What we set out to find was the pressure that brought the volume per atom of Mg4ZnCdO6 (P2/m) to 9.81 Å³ within 0.04 Å³, using PBEsol calculations in VASP. Only the settings 0, 4, 8, 12 and 16 GPa are admissible for the calculations.

At 0 GPa, the starting point, the calculation gave 10.06 Å³.

At this point the value was too high. We knew that pressure lowers the volume per atom, so we moved to 8 GPa, which gave 9.62 Å³.

Going by a straight line through the two latest results, the target sat at roughly 4.5 GPa. The closest setting on offer was 4 GPa, which came out at 9.83 Å³.

That landed within the tolerance, which ended the search.